Our task is to find the biaxial strain in the (0001) plane for which the minimum direct gap of BaSrZr2O6 (R3m) comes to 3.22 eV, allowing a deviation of 0.01 eV. The calculations are done with PBEsol in VASP 6.6.1. Runs were not possible at arbitrary settings. We could use 0, +0.75, +1.5 and +2.25 % and no others.

To start, we try 0 %, which gives 3.27 eV.

With the starting setting at one extreme and its result too high, the remaining options all lay in one direction. Following that direction, +0.75 % was run next and gave 3.22 eV.

This meets the target within the tolerance, and the search stops here. All together, two runs were made.